On the choice of biaxial strain in the (001) plane for a given magnetocrystalline anisotropy per volume of CoPt7 (Fm-3m)

This search seeks the biaxial strain in the (001) plane for which CoPt7 (Fm-3m) has a magnetocrystalline anisotropy per volume of -0.27 MJ/m³, with a tolerance of 0.01 MJ/m³. Each run is an r2SCAN calculation performed in the unnamed code. Within this study, a crystal can be evaluated at -1, 0, +1 and +2 % only.

At +2 %, the initial calculation yields -0.30 MJ/m³. The initial calculation was made at an extreme setting and produced a value below the target. This leaves only settings on one side, and the search proceeds to +1 %, for which the result is -0.27 MJ/m³. This value satisfies the tolerance, and the search therefore ends.